## Band gap of AlIn3O6 (R3) as a function of share of In replaced by Ga

At which share of In replaced by Ga does the band gap of AlIn3O6 (R3) reach 1.91 eV, within 0.07 eV? Calculations with PBE in VASP 6.6.1 answer this. The available settings are 0, 33.3, 66.7 and 100 %, and no others.

First run: 66.7 %. Result: 2.36 eV.
Too high, and one run gives no direction. A second run follows at 33.3 %. It gives 1.94 eV.
This meets the target 1.91 eV. No further runs are needed.